To find the share of Si replaced by Sn at which Si5GeN8 (Pm) has a band gap of 0.734 eV (within 0.200 eV), I ran a series of PBEsol calculations in VASP. Calculations can only be run at the following settings: 0, 40, 60, 80 and 100 %.

At 100 %, the calculation gives 0.273 eV. Since the starting point was an extreme setting and the result was too low, the search can only move in one direction. The next candidate is 60 %, and it yields 1.320 eV. A straight line through the last two runs reaches the target at about 82 %. The nearest available setting is 80 %, which gave 0.830 eV. The target is met at 80 %, where the calculation gives 0.830 eV. In total, three runs were made.